At which biaxial strain in the (10-10) plane does the density of Ti2MnNiO6 (R3) come to 5.026 g/cm³, within 0.009 g/cm³? The question is addressed by calculations with rigid-ion Morse, carried out in LAMMPS. Runs can be carried out at -3, -2, -1 and 0 %, and at no other settings.

At -2 %, the initial calculation yields 4.965 g/cm³. Given that stretching a crystal usually lowers its density, and that the present value is too low, the setting -3 % follows. Its result is 5.027 g/cm³. This lies within the tolerance, and the search ends.